Finding the biaxial strain in the (001) plane that gives ZrSi4GeN8 (Pm) a target mean nearest-neighbour distance

The aim is to find the biaxial strain in the (001) plane at which ZrSi4GeN8 (Pm) has a mean nearest-neighbour distance of 1.7595 Å, to within 0.0008 Å. Calculations use MACE-MPA-0 in MACE 0.3.16. Calculations can be done at -3.6, -2.4, -1.2 and 0 % only.

The first run, at 0 %, gives 1.7705 Å. The last result is too high, and stretching a crystal usually moves its atoms apart. The next setting is −2.4 %. It yields 1.7592 Å. This is within the tolerance, so the search ends.